Goal: find the biaxial strain in the (100) plane at which TaCo2Rh (P4/mmm) has a Fermi velocity of 3.016 ×10⁵ m/s, within 0.005 ×10⁵ m/s. We use AM05 calculations in Elk 10.4.9. Structure relaxation was done with PBEsol prior to the calculations listed here. The data set covers -0.75, 0, +0.75 and +1.5 % and no other settings.

First run: at 0 %, 3.056 ×10⁵ m/s. The result is above the target. A second run at +0.75 % shows the direction. It gives 3.019 ×10⁵ m/s. This is within the tolerance. The search ends here.